At which biaxial strain in its plane does the maximum zone-centre phonon frequency without LO shift of MgSnSeS (single layer) reach 382.5 cm⁻¹, within 2.0 cm⁻¹? We answer this with calculations using PET-OMat-S in UPET 0.3.1. The calculations can be done only at 0, +0.75, +1.5 and +2.25 %.

The first run is at 0 %. It gives 426.4 cm⁻¹. The first run sits at one end of the available settings. Its value is too high. Settings on one side remain to be tried. Next comes +1.5 %, with a result of 396.4 cm⁻¹. A linear estimate from the last two runs points to about +2.19 %. We take the nearest setting, +2.25 %. The result is 382.1 cm⁻¹. The value lies within the tolerance. We stop after three runs.